Problem: 13 crystals of space group R3m that contain sulfur are candidates for a band gap of 1.35 eV, within 0.06 eV. We calculate them one by one with HSE06 in VASP. The structures had been relaxed beforehand with a different method, PBE+D3(BJ).

Each candidate's mean atomic mass is available from the start:

```
candidate      mean atomic mass (u)
ScBiTe2S                     108.24
W3MoS8                        75.33
Sb3AsTe5S                    111.03
MoS2                          53.36
WSeS                          98.29
Bi2TeSeS                     131.32
Bi4Te3S3                     131.49
PtSO                          81.05
Al2SeS                        41.25
BiAsTe2S                     114.23
Bi2Sb2Te3S3                  114.05
Bi2Sb2Te2Se3S                118.57
InSbTe2S                     104.77
```

Use the trend found earlier for crystals of space group R3m that contain sulfur: a higher mean atomic mass mostly means a smaller band gap. Candidate 1 is W3MoS8, which gives 1.45 eV. This is too high, so a crystal with a higher mean atomic mass comes next: PtSO, with a mean atomic mass of 81.05 u. It gives 2.32 eV. The value for PtSO is further off than before, against the rule of thumb. Mean atomic mass is not all that matters, and the search continues. Since the value is too high, Bi2Sb2Te2Se3S follows, its mean atomic mass being higher at 118.57 u. It yields 0.81 eV. By a straight line through the last two points, the target needs a mean atomic mass near 105.15 u. InSbTe2S, with 104.77 u, is closest among the rest and yields 0.51 eV. The result for InSbTe2S moved away from the target, against the rule of thumb, so mean atomic mass is not all that counts. The search goes on. To bring the value up, we choose a lower mean atomic mass. WSeS has 98.29 u and gives 1.35 eV. The search ends here: this crystal is the one sought, after five runs.